Screening films that contain chromium by maximum atomic spin moment

Of 16 films that contain chromium, we looked for one with a maximum atomic spin moment of 2.90 μB to within 0.05 μB, calculating the maximum atomic spin moment with PBEsol in VASP for one candidate at a time. The mean nearest-neighbour distance of each candidate was known from earlier calculations:

| candidate | crystal structure | film | mean nearest-neighbour distance (Å) |
|---|---|---|---|
| Cr3NiSb4(10-10) | P-3m1 | 6.8 Å | 2.604 |
| Cr2SbAs(100) | Pmn2_1 | 5.5 Å | 2.498 |
| TiCrN2(110) | P4/mmm | 8.3 Å | 2.015 |
| CrAgS2(11-20) | R3m | 6.9 Å | 2.309 |
| Cr3Te2Se(11-20) | P-6m2 | 5.7 Å | 2.621 |
| TaCrO4(010) | Cmmm | 6.6 Å | 1.917 |
| CrCuS2(11-20) | R3m | 5.2 Å | 2.232 |
| CrAgTeSe(11-20) | R3m | 8.6 Å | 2.465 |
| Cr2SbTe(11-20) | P-6m2 | 6.0 Å | 2.651 |
| CrFeSb2(10-10) | P-3m1 | 6.8 Å | 2.541 |
| CrFeAs2(010) | Pmc2_1 | 6.0 Å | 2.295 |
| CrB2(11-20) | P6/mmm | 5.9 Å | 1.863 |
| Ti2CrN3(001) | Immm | 17.5 Å | 2.035 |
| Cr2SeO3(100) | – | 9 Å, Se at the surface | 1.920 |
| CrN(110) | rock salt | 4.3 Å | 1.981 |
| NbCrO4(100) | I-4m2 | 7.7 Å | 1.896 |

For films that contain chromium, a larger mean nearest-neighbour distance had mostly come with a larger maximum atomic spin moment in earlier results, so the search followed that trend. First, Cr3NiSb4(10-10) was calculated and gave 3.13 μB. Too high: the next choice was Cr2SbAs(100), whose mean nearest-neighbour distance was smaller at 2.498 Å. The result was 3.18 μB. The result for Cr2SbAs(100) moved away from the target, against the rule of thumb, so the mean nearest-neighbour distance was not all that counted. The search went on. Since the result was too high, we chose CrAgTeSe(11-20), with a smaller mean nearest-neighbour distance of 2.465 Å. It gave 3.08 μB. The result was above the target, so CrAgS2(11-20) came next, at a smaller mean nearest-neighbour distance of 2.309 Å. It gave 2.90 μB. With this result the crystal was identified, and the search was complete.